At which share of Ga replaced by Al does Ga4AsP3 (Cm) have an electronic permittivity of 8.64, within 0.10? We answer this question with PBEsol calculations in the unnamed code. For this question, the available settings are 0, 25, 50, 75 and 100 %, and we cannot compute any values in between.

At 50 %, our first run yields 9.83. This is too high, and one run does not show which way to move, so we make a second run at 0 %. It gives 11.30. A linear estimate from the last two points puts the target at about 90 %. The closest setting available is 100 %, and it yields 8.60. This meets the target of 8.64 within the tolerance, and the search finishes after three runs.